Biaxial strain in the (0001) plane as a control on the Fermi velocity of CrSe2 (CdI2 type)

Goal: a Fermi velocity of 3.28 ×10⁵ m/s for CrSe2 (CdI2 type), within 0.01 ×10⁵ m/s, by choice of biaxial strain in the (0001) plane. The runs are done with LDA in FLEUR. The geometries used here come from earlier relaxations with rev-vdW-DF2. The calculations can be set up for the following settings and no others: -1.5, -0.75, 0, +0.75 and +1.5 %.

Starting at 0 % gives 3.26 ×10⁵ m/s. Since the value is too low and the direction is unknown, we try -1.5 %. This gives 3.08 ×10⁵ m/s. The wrong direction was taken. On the other side, at +1.5 %, the result is 3.33 ×10⁵ m/s. A straight line through the last two runs reaches the target at about +0.90 %. The nearest available setting is +0.75 %, which gives 3.31 ×10⁵ m/s. The search ends without a setting inside the tolerance. The results for 0 % and +0.75 %, which are neighbours, enclose the target of 3.28 ×10⁵ m/s. Of these, 0 % comes closest with 3.26 ×10⁵ m/s. Drawing a straight line between them gives about +0.30 % for the target.